Calculations with SevenNet-l3i5+D3(BJ) in SevenNet 0.13.0 are made one candidate at a time, to find which of 14 crystals that contain aluminium has an elastic constant C12 of 118.1 GPa, within 5.0 GPa.

Previous calculations supply the formation energy for all of the candidates, collected here.

```
candidate,formation energy (eV/atom)
Al2Cd2Se5 (P-3m1),-0.65
Al2SeS (R3m),-0.78
ZnAlTlO4 (R3m),-1.73
AlNO4 (I-4),-1.07
Zn2AlAgS4 (I-42m),-0.84
Al4Se3S (P3m1),-0.72
AlInO3 (R32),-2.29
Al2Ga6TeSe7 (P3m1),-0.54
Al5GaN6 (P31m),-1.39
AlSbTeSe2 (R3m),-0.41
AlGaIn2O6 (P-6m2),-2.07
LaSc2AlO6 (R3),-3.43
Mg4Al6SO12 (I-43m),-2.85
La2ScAlO6 (R-3),-3.51
```

For crystals that contain aluminium, earlier calculations suggest that the elastic constant C12 is mostly lower when the formation energy is higher. The choice of candidates follows that trend.

First up is Al2Cd2Se5, with a result of 38.1 GPa.

Since the value is below the target, AlInO3 follows, its formation energy of -2.29 eV/atom being lower. It returns 172.1 GPa.

A straight line through the last two results puts the target at a formation energy of about -1.63 eV/atom. Of the candidates left, ZnAlTlO4 comes nearest (-1.73 eV/atom), and it gives 120.7 GPa.

This is the crystal the search was looking for, found after three runs.